Of 14 crystals that contain tellurium, which reaches a band gap of 0.94 eV (tolerance 0.04 eV)? Each candidate is calculated in turn with HSEsol in VASP 6.6.1. Before these calculations, each structure was relaxed with PBE+D3(BJ).

The table gives the known mean atomic mass of each candidate.

| candidate | mean atomic mass (u) |
|---|---|
| BiSbTe2Se (R3m) | 133 |
| W2Mo2TeSe7 (P3m1) | 103 |
| InTe (P6_3/mmc) | 121 |
| AlGaTeSe (Pm) | 76 |
| MoTeS (P6_3mc) | 85 |
| GaInTe2 (P6_3mc) | 110 |
| Al2Ga2Te2SeS (P3m1) | 70 |
| ZrHfTiTe6 (R3) | 120 |
| Ga2TeSe (P3m1) | 87 |
| CuTe2I (P2_1/c) | 111 |
| WTeS (R3m) | 114 |
| BiSbTeSe2 (C2/m) | 123 |
| CuTe2Br (P2_1/c) | 100 |
| W2TeSe3 (Pmc2_1) | 122 |

Among crystals that contain tellurium, those with a higher mean atomic mass have mostly had a smaller band gap in earlier results. The choice follows this trend.

First run on BiSbTeSe2: 0.53 eV.

A lower mean atomic mass should raise the result. Candidate W2Mo2TeSe7 (103 u) gives 0.95 eV.

This crystal meets the target within tolerance, found after two runs. End of search.